# Search among crystals of space group R3m for a specified formation energy

A crystal with a formation energy of -0.56 eV/atom, within a tolerance of 0.10 eV/atom, is sought among 12 crystals of space group R3m. Calculations are performed one crystal at a time, with MACE-MPA-0 in MACE.

For each candidate, the mean nearest-neighbour distance has been obtained in earlier calculations. These values are listed here.

```
candidate   mean nearest-neighbour distance (Å)
SrTiO2                                     2.06
ScBiO3                                     2.08
Zn3Cu2O5                                   1.99
Al2Ga2Sb3P                                 2.57
AlTlP2                                     2.43
Al5As4P                                    2.45
In3B2As3P2                                 2.30
HfTa7C5                                    2.19
Zn5Se2S3                                   2.38
AlB4PN4                                    1.61
Mg5Zn3O8                                   2.14
CoNiSi2Bi2                                 2.56
```

Earlier results for crystals of space group R3m show that those with a larger mean nearest-neighbour distance mostly have a higher formation energy. This is used to guide the choice of candidates. Zn3Cu2O5 was calculated first and yielded -1.15 eV/atom. Being below the target, the result points to a larger mean nearest-neighbour distance. For HfTa7C5 (mean nearest-neighbour distance 2.19 Å), the calculation gave -0.64 eV/atom. A suitable crystal has been found in HfTa7C5, with -0.64 eV/atom, after two runs in total.